**Which of the crystals that contain tellurium reaches a wanted mean nearest-neighbour distance**

I look among 11 crystals that contain tellurium for one with a mean nearest-neighbour distance of 2.71 Å within 0.02 Å, calculating each candidate in turn with r2SCAN in VASP. Each candidate's mean atomic mass is known beforehand and appears below.

```
candidate     structure  mean atomic mass (u)
Ba2CuTeSe6         I4/m                  94.0
Hg3PtTeSe3       P4/mmm                 145.2
RbYTeO             Pmm2                  79.5
Na3TeF            Pm-3m                  43.1
ZnTe           wurtzite                  96.5
LaGa3Te4           I422                 107.3
SrGeTeO6           P312                  42.6
HgZnTe2           P-4m2                 130.3
Cd5HgTe6           P31m                 127.4
Ag2HgGeTe3Se         Cm                 118.8
SnPb2Te2Se        P-3m1                 144.5
```

My choice was guided by earlier results for crystals that contain tellurium. In these, a higher mean atomic mass mostly comes with a larger mean nearest-neighbour distance.

1. Ag2HgGeTe3Se comes first, and its mean nearest-neighbour distance is 2.59 Å.
2. To bring the value up, I pick HgZnTe2, with a higher mean atomic mass (130.3 u), and get 2.71 Å.

This crystal meets the target of 2.71 Å, which ends the search.